**Finding a crystal with the right shear modulus among crystals of three elements**

The question here is which of 9 crystals of three elements has a shear modulus of 26 GPa, within 4 GPa. We calculate the shear modulus one candidate at a time with PBE in VASP.

We start from what earlier calculations tell us about the mean nearest-neighbour distance of each candidate:

\begin{tabular}{lr}
\hline
candidate & mean nearest-neighbour distance (Å) \\
\hline
Sc5InN6 (R32) & 2.1564 \\
Ca3GeS (Pm-3m) & 2.8484 \\
Na2CdSi (F-43m) & 3.0178 \\
Sc3CuRu2 (P-3m1) & 2.7771 \\
CaCd2P2 (P-3m1) & 2.7126 \\
TaCo2Ru (P4/mmm) & 2.6353 \\
NaLi3H4 (Pmmm) & 2.0527 \\
TaNbGe (P3m1) & 2.6505 \\
B2AsN (P-4m2) & 1.7877 \\
\hline
\end{tabular}

Earlier results for crystals of three elements show that those with a larger mean nearest-neighbour distance mostly have a lower shear modulus, and we use this to guide the choice.

We start with Na2CdSi, and its shear modulus comes out as 15 GPa. As the result falls short of the target, Sc3CuRu2, with a smaller mean nearest-neighbour distance of 2.7771 Å, is calculated next and gives 54 GPa. If we draw a straight line through the last two points, the target sits near a mean nearest-neighbour distance of 2.9499 Å. The nearest remaining candidate is Ca3GeS, at 2.8484 Å, which gives 27 GPa. This result is close enough to 26 GPa, which makes it the crystal we were after.